Target: a minimum direct gap of 1.234 eV, give or take 0.100 eV. Candidates: 11 crystals that contain germanium. Method: SCAN in VASP 6.6.1, one crystal per run. The geometries come from an earlier relaxation with PBE, not from the method used for the values.

The mean atomic mass of every candidate is already known:

```
candidate,structure,mean atomic mass (u)
ZrGeO4,I4_1/a,38
Si2Ge3,R3m,55
SiGe2PbO8,P2,42
SiGe2C3,Cm,35
ZrGeN2,R-3m,48
MgGeN2,R-3m,31
Si2Ge3Sn,I-4m2,65
Ge3N4,P6_3/m,39
Zr2GeO6,P-3m1,39
Si3Ge,R3m,39
Sc2GeTe4,I-4m2,96
```

Earlier results on crystals that contain germanium link the two properties. Where the mean atomic mass is higher, the minimum direct gap is mostly smaller, and this guides which candidate to try.

The first run, for Ge3N4, gives 2.268 eV. Since that is too high, we pick a crystal with a higher mean atomic mass, namely Si2Ge3 at 55 u. It gives 0.659 eV. Join the last two results with a straight line and the target falls at a mean atomic mass near 49 u. We take ZrGeN2, with 48 u, and get 1.279 eV. This crystal meets the condition, and the search ends here.